The search here runs through 10 crystals that contain scandium, looking for a band gap of 1.500 eV within 0.200 eV. Each candidate is calculated in turn with r2SCAN, using the unnamed plane-wave code.

As a starting point, here is the volume per atom of each candidate from earlier calculations.

```
candidate            volume per atom (Å³)
Ba2ScTaO6 (P4/mmm)                  14.01
YScInN3 (Imm2)                      12.92
ScInP2 (P4/mmm)                     20.04
Sc2BC2 (I4/mmm)                     11.84
Lu3ScAl2Ga2O12 (R3)                 10.54
YSc2AlSi4O14 (C2)                   11.35
YScNb2O8 (P2)                       12.03
KScCuO3 (Imm2)                      12.28
ScZrAg3Hg3 (Pm)                     19.88
YSc3BN5 (R3m)                       10.82
```

For crystals that contain scandium, earlier calculations suggest that the band gap is mostly smaller when the volume per atom is larger. The choice of candidates follows that trend.

First up is ScInP2, with a result of 0.000 eV.

Below the target, then. Next in line is ScZrAg3Hg3, chosen for its smaller volume per atom of 19.88 Å³, and it gives 0.000 eV.

Since the value is below the target, Ba2ScTaO6 follows, its volume per atom of 14.01 Å³ being smaller. It returns 1.500 eV.

This crystal fits, and the search ends here.